The task is to find the pressure that gives CaHfFe2O6 (R32) a maximum atomic spin moment of 0.91 μB, to within 0.08 μB. The maximum atomic spin moment is calculated with PBEsol in VASP 6.6.1. Only the settings 0, 1.5, 3 and 6 GPa can be computed.

We begin at 0 GPa. The result is 2.52 μB. The opening run sat at one end of the range of settings. Its value is too high. This leaves only the settings on one side. The search continues with 1.5 GPa, which yields 2.49 μB. The direction was right, but the step was too short. At 3 GPa, further along, the value is 2.45 μB. The target is still ahead. The next setting, 6 GPa, gives 0.87 μB. The result falls within the tolerance around the target. The search is complete after four runs. By interpolation, a value of precisely 0.91 μB corresponds to about 5.92 GPa.